We want the pressure that brings the volume per atom of Al3Cu3N2F6 (P-4m2) to 9.93 Å³, with a tolerance of 0.03 Å³. To find it, we run calculations with PET-MAD-S 1.6 in UPET 0.3.1 at several settings. For this exercise, a calculation can be done at 0, 2, 4 and 8 GPa, but not in between or beyond these values.

Run one is at 0 GPa and yields 10.30 Å³. The current value is too high, and pressure lowers the volume per atom. Both together point to 2 GPa as the next setting. Running it gives 10.12 Å³. From the last two results, a straight line suggests about 4.1 GPa. So we try 4 GPa, the nearest available setting. The result is 9.95 Å³. That is close enough. The setting 4 GPa gives 9.95 Å³, and the target of 9.93 Å³ is met after three runs.

The runs described above are summarised below, from first to last.

| pressure (GPa) | volume per atom (Å³) |
|---|---|
| 0 | 10.30 |
| 2 | 10.12 |
| 4 | 9.95 |